**Tuning the density of CoAsP (P2_1) by biaxial strain in the (001) plane**

Question: at which biaxial strain in the (001) plane does the density of CoAsP (P2_1) reach 6.63 g/cm³, within 0.02 g/cm³? Answered by calculations with PBE in Quantum ESPRESSO. Restriction: the setting is limited to -3.6, -2.4, -1.2 and 0 %.

Starting at 0 %: 6.32 g/cm³.

The value so far is too low. Since stretching a crystal usually lowers its density, the next setting is −1.2 %, on the side this indicates. It gives 6.42 g/cm³.

A straight line through the last two runs reaches the target at about −3.7 %. The nearest available setting is −3.6 %, which gives 6.64 g/cm³.

This is within the tolerance, and the search ends.